Among 12 films with (11-20) faces, one is sought whose electron affinity equals 3.59 eV to within 0.05 eV. Candidates are calculated in turn with PBE, using VASP. These calculations start from structures that had been relaxed with PBEsol.

Listed below is the band gap of each candidate, as found in earlier calculations.

| candidate | crystal structure | film | band gap (eV) |
|---|---|---|---|
| SnPbSeS(11-20) | R3m | 6.3 Å | 0.311 |
| SiGe2Sn(11-20) | R3m | 6.2 Å, H-capped | 1.299 |
| SnC(11-20) | wurtzite | 7.1 Å, H-capped | 2.604 |
| Si2Ge3Sn(11-20) | P3m1 | 6.1 Å, H-capped | 1.466 |
| MgGeN2(11-20) | R-3m | 7.4 Å | 0.335 |
| AlInSbAs(11-20) | P3m1 | 13.0 Å | 0.825 |
| BN(11-20) | wurtzite | 8.9 Å | 3.827 |
| GaIn2As3(11-20) | P3m1 | 8.4 Å | 0.978 |
| Ge3Sn(11-20) | R3m | 6.3 Å, H-capped | 1.025 |
| CdGeAsP(11-20) | R3m | 8.1 Å | 0.218 |
| Ge2SnS3(11-20) | P3m1 | 5.8 Å | 0.495 |
| SiGe(11-20) | P3m1 | 7.8 Å, H-capped | 1.216 |

The selection is guided by a trend found earlier for films with (11-20) faces: those with a larger band gap tend to have a smaller electron affinity. The first calculation concerns Ge2SnS3(11-20), and the result is 3.93 eV. A larger band gap is called for, as the last value was too high. For Ge3Sn(11-20), with a band gap of 1.025 eV, the calculation gives 3.58 eV. This crystal is the one sought, and the search concludes after two runs.